Finding the strain along [100] under uniaxial stress that gives TaTlS3 (Pnma) a chosen minimum direct gap

For TaTlS3 (Pnma), the strain along [100] under uniaxial stress is sought at which the minimum direct gap comes to 2.02 eV (within 0.01 eV). The runs use PBE0@PBE in GPAW 26.7.0. All calculations use structures relaxed earlier with r2SCAN. The accessible settings are limited to 0, +0.75, +1.5 and +2.25 %.

Starting at +0.75 %, the result is 1.95 eV. The value is below the target, but one run cannot show the direction. At +2.25 % the result is 2.02 eV. This matches the target of 2.02 eV within the tolerance, so the search ends after two runs.